The aim is to find the biaxial strain in the (001) plane that gives AlInAs2 (P-4m2) a density of 4.629 g/cm³, to within 0.009 g/cm³. We run calculations with PBE in ABINIT to find it. Only the following settings are possible for the runs: -1, 0, +1 and +2 %.

The first result, at 0 %, is 4.601 g/cm³. The value so far is too low. We know that stretching a crystal usually lowers its density. So the next run used −1 %. It gave 4.648 g/cm³. The settings −1 % and 0 % are neighbours. The target of 4.629 g/cm³ lies between their results. Neither result is within the tolerance. The closest one is −1 %, with 4.648 g/cm³. A straight line between the two results reaches the target at about −0.6 %.